## Choice of biaxial strain in the (010) plane for a target density of Nb2WMoS8 (Pmm2)

Target: a density of 5.35 g/cm³ for Nb2WMoS8 (Pmm2), within 0.02 g/cm³. The biaxial strain in the (010) plane is varied, and each run is calculated with rev-vdW-DF2 in VASP. The available settings are limited to 0, +1, +2 and +3 %.

A first run at +3 % gives 5.25 g/cm³.

As the value is too low and stretching a crystal usually lowers its density, the next run uses +1 %. The result is 5.40 g/cm³.

The last two runs, joined by a straight line, point to about +1.7 %. The nearest setting, +2 %, gives 5.32 g/cm³.

No available setting reaches the target of 5.35 g/cm³ within tolerance. The results for the neighbouring settings +1 % and +2 % bracket it, but neither is close enough. The closest is +2 %, with 5.32 g/cm³, and a straight line between the two results reaches the target at about +1.6 %.